# Finding the biaxial strain in the (100) plane that gives Fe4Ni5Pt (P2/m) the desired volume per atom

This section follows a search for the biaxial strain in the (100) plane that brings the volume per atom of Fe4Ni5Pt (P2/m) to 10.80 Å³, with a tolerance of 0.03 Å³, based on EAM runs in LAMMPS. Runs are available at -4.5, -3, -1.5 and 0 % and at no other settings, which means the setting in question can only be one of these.

The initial run is made at 0 % and gives 11.32 Å³. It is known that stretching a crystal usually gives it more volume. With the current value too high, this pointed the search toward -3 %, and the run there gave 10.92 Å³.

A straight line through the last two runs reaches the target at about -3.9 %, so the nearest available setting, -4.5 %, is taken next and gives 10.81 Å³. This lies within the tolerance, so the search ends here after three runs.